## Selecting a candidate by mean nearest-neighbour distance from crystals that contain silicon

This memo reports a search among 13 crystals that contain silicon for one with a mean nearest-neighbour distance of 2.575 Å, to within 0.030 Å. Candidates are calculated one after another with r2SCAN using VASP. Listed below is the mean atomic mass of each candidate, known in advance.

| candidate | structure | mean atomic mass (u) |
|---|---|---|
| Ni4Si3Ge | P2_1 | 49.0 |
| In2Si2O7 | C2/m | 36.2 |
| Si5Sn2C | P-42m | 48.7 |
| TiTaVSi3 | Imm2 | 60.7 |
| Si6Ge3Sn7 | Pm | 76.1 |
| HfSiGe | Fdd2 | 93.1 |
| Si6GeC | R3 | 31.6 |
| CaSi2 | I4_1/amd | 32.1 |
| TiCd2SiO6 | Fm-3m | 39.7 |
| ZrHf3Si4 | Pc | 92.4 |
| Si7Sn3C2 | Cm | 48.1 |
| ZrNi2PdSi4 | Pm | 53.4 |
| SiGeO4 | P321 | 27.5 |

Among crystals that contain silicon, a higher mean atomic mass has mostly gone with a larger mean nearest-neighbour distance in earlier results, and the search uses this as a guide.

Starting with Ni4Si3Ge gives a mean nearest-neighbour distance of 2.279 Å. Next, Si6Ge3Sn7, picked for its higher mean atomic mass of 76.1 u because the last value was too low. It returns 2.528 Å. That is too low, so a crystal with a higher mean atomic mass is next: ZrHf3Si4, with a mean atomic mass of 92.4 u. It gives 2.578 Å. That matches the target of 2.575 Å, and the search ends after three runs.